Which of 12 crystals that contain calcium has an entropy at 298 K of 39.92 J/(K·mol of atoms), within 0.60 J/(K·mol of atoms)? We calculated the entropy at 298 K one candidate at a time with PET-OMAD-S in UPET. The mean atomic mass, already known for every candidate, is listed below.

```
candidate	structure	mean atomic mass (u)
CaMgS2	P4/mmm	32.1
Ca2TeS	P4/mmm	60.0
SrCa3S4	Pm-3m	42.0
Ca3BiN	Pm-3m	68.6
SrCaF4	P4/mmm	33.9
Ca3PbSe4	Pm-3m	80.4
CaNi2Ge2	I4/mmm	60.5
CaF2	fluorite	26.0
Ca2TeSe	P4/mmm	71.7
Ca2Mg3CdSb4	Cm	75.3
Ca2MgPd2	Immm	63.5
CaMg3O4	Pm-3m	22.1
```

The choice is guided by earlier results for crystals that contain calcium, in which a higher mean atomic mass mostly came with a higher entropy at 298 K.

The search began with CaF2, with a result of 23.16 J/(K·mol of atoms). The result is under the target, so the next choice was Ca2TeSe, with its higher mean atomic mass of 71.7 u. It gives 38.71 J/(K·mol of atoms). The last two results, taken on a straight line, call for a mean atomic mass near 75.3 u, and the best match remaining, Ca2Mg3CdSb4 with 75.3 u, gives 38.65 J/(K·mol of atoms). The result for Ca2Mg3CdSb4 moved away from the target, against the rule of thumb, so the mean atomic mass is clearly not all that counts. We continued the search nonetheless. Since the result is too low, we chose Ca3PbSe4, whose mean atomic mass is higher at 80.4 u, and obtained 39.64 J/(K·mol of atoms). This is within the tolerance, so the crystal sought has been found after four runs.